For Cr3GaO (Pm-3m), we look for the pressure at which the density of states near the Fermi level comes to 0.926 states/eV per atom, within 0.004 states/eV per atom. Each run is a calculation with PBE in ABINIT. Calculations are available only at the following settings: 0, 5, 10 and 15 GPa.

Our starting point is 0 GPa, which gives 0.989 states/eV per atom. Since the first run already sat at one end of the range of settings and its value was too high, the remaining candidates all lie on one side of it. Of these, 10 GPa comes next, and it gives 0.925 states/eV per atom.

The search therefore ends after two runs, since the result is within the tolerance. By interpolation between the runs, we can estimate that exactly 0.926 states/eV per atom is reached at about 9.84 GPa.